## Screening crystals that contain caesium by band gap

Which of 13 crystals that contain caesium has a band gap of 5.349 eV, within 0.200 eV? Each candidate is calculated in turn. The calculations use SCAN in VASP. Before these calculations, the structures had been relaxed with r2SCAN.

Known values of the mean atomic mass for the candidates are these.

| candidate | structure | mean atomic mass (u) |
|---|---|---|
| CsAuI3 | I4/mmm | 142.12 |
| Cs4Bi3Cl3 | Cm | 126.49 |
| Cs3Sn2PbI9 | P-3m1 | 132.36 |
| Cs4Bi2AsCl3 | Cm | 113.09 |
| Cs2LiLaI6 | Fm-3m | 117.31 |
| Cs2LiLaBr6 | Fm-3m | 89.11 |
| CsRb3As4O8 | Pm | 51.06 |
| Cs2PtBr6 | Fm-3m | 104.48 |
| Cs2SnCl6 | Fm-3m | 66.36 |
| CsReO4 | I4_1/amd | 63.85 |
| Cs2LiLaF6 | Fm-3m | 52.57 |
| CsNb2InO7 | P4/mmm | 49.59 |
| Cs2LiLaCl6 | Fm-3m | 62.44 |

Earlier results cover crystals that contain caesium. In them, a smaller band gap usually accompanies a higher mean atomic mass. That trend guides which candidate comes next.

The opening candidate is CsReO4, with a result of 4.593 eV.

This lies below the target. The search moves to a lower mean atomic mass. The candidate is Cs2LiLaF6 (52.57 u), and it gives 7.529 eV.

The last two results suggest, on a straight line, a mean atomic mass of about 60.95 u. The nearest candidate still open is Cs2LiLaCl6 (62.44 u). Its result is 5.290 eV.

The match is found. The search ends here, after three runs.